We search among 11 crystals of space group P6_3mc for a crystal with a minimum direct gap of 2.47 eV, within 0.10 eV. We calculate the minimum direct gap for one candidate at a time with LDA in FLEUR MaX-R8.1. The geometries stem from an earlier relaxation at the PBEsol level.

For every candidate, the mean atomic mass is already known and appears in the table below.

```
candidate,mean atomic mass (u)
ZnTe,96.49
ZnSe,72.18
ZnS,48.72
SiPbC2,64.83
CdS,72.23
TiSiC2,24.99
Cd2SeS,83.96
MgS,28.18
GeSiC2,31.18
KZnSb,75.41
HfSiC2,57.65
```

The choice of candidates follows a trend seen in earlier results for crystals of space group P6_3mc. In these, a higher mean atomic mass usually comes with a smaller minimum direct gap. For CdS, the first candidate, the calculation gives 0.90 eV. The value falls short of the target. We therefore choose GeSiC2, whose mean atomic mass is lower at 31.18 u, and obtain 3.58 eV. A linear estimate from the last two results places the target near a mean atomic mass of 48.18 u. The nearest remaining candidate, ZnS with 48.72 u, yields 2.00 eV. The search ends here without a match. Taken together with the rule that guides the search, the results so far place the wanted crystal at a mean atomic mass between 31.18 u and 48.72 u, yet none of the untried candidates lies in that range. The closest result is that of ZnS, with 2.00 eV.